**Pressure needed for the target minimum optical phonon frequency of AlInAs2 (R3m)**

Goal: the pressure at which the minimum optical phonon frequency of AlInAs2 (R3m) reaches 51.3 cm⁻¹, within 0.7 cm⁻¹. Calculations with PBE+D3(BJ) in CP2K 2026.2 answer this. The available settings are limited to 0, 2, 4 and 8 GPa.

At 0 GPa, the first run gives 53.1 cm⁻¹. Since the first run, at an extreme setting, came out too high, settings on only one side are left. Next: 4 GPa, giving 45.9 cm⁻¹. The target lies between the results at 0 GPa and 4 GPa, so the next run is at 2 GPa, between them. It gives 49.7 cm⁻¹. The target of 51.3 cm⁻¹ lies between the results for 0 GPa and 2 GPa, which are neighbouring settings, but neither result is within tolerance. The closest is 2 GPa, with 49.7 cm⁻¹. A straight line between the two results reaches the target at about 1.1 GPa.